We seek the biaxial strain in the (001) plane that brings the band gap of FeS2 (Pnnm) to 2.07 eV. The tolerance is 0.01 eV. Calculations use HSE06 in VASP 6.6.1. We used structures relaxed with LDA. Calculations are available only at -1, 0, +1 and +2 %.

A first run at 0 % yields 2.03 eV. This is too low. One run does not show which way to go. A second run at +1 % gives 1.98 eV.

A straight line through the last two points meets the target near -0.8 %. We take -1 %, the nearest setting, which gives 2.07 eV. The result lies within the tolerance. The search ends after three runs.